Tuning the band gap of BN (R3m) by pressure

This search concerned the pressure needed for BN (R3m) to reach a band gap of 3.807 eV, within 0.010 eV. The band gap was calculated with LDA, using ABINIT 10.8.3. The structures used here had previously been relaxed with r2SCAN+rVV10. Runs were possible at 0, 1.5, 3 and 4.5 GPa and at no intermediate or further settings.

The first run, at 0 GPa, gave 3.953 eV.

Since the first run was at the limit of the range and gave too high a value, every remaining candidate lay on one side of it. The following run used 3 GPa and returned 3.811 eV. This met the target within the tolerance, which concluded the search.